The target is a minimum direct gap of 2.312 eV for Ba2TiSnO6 (P4/mmm), with a tolerance of 0.008 eV. The setting varied is the strain along [001] under uniaxial stress. Each run uses vdW-DF-cx in SIESTA. The geometries used here come from an earlier relaxation with PBE. The set of possible settings was limited to 0, +1, +2 and +3 %.

At 0 %, the calculation yields 2.467 eV. Since the first setting lies at one end of the range, a result that is too high leaves only one side open. The search moves to +1 %. This run gives 2.415 eV.

By a linear estimate, the target lies at roughly +3.0 %. The run is made at +3 %, the nearest available setting. It returns 2.313 eV. The tolerance is met, and the search stops after three runs.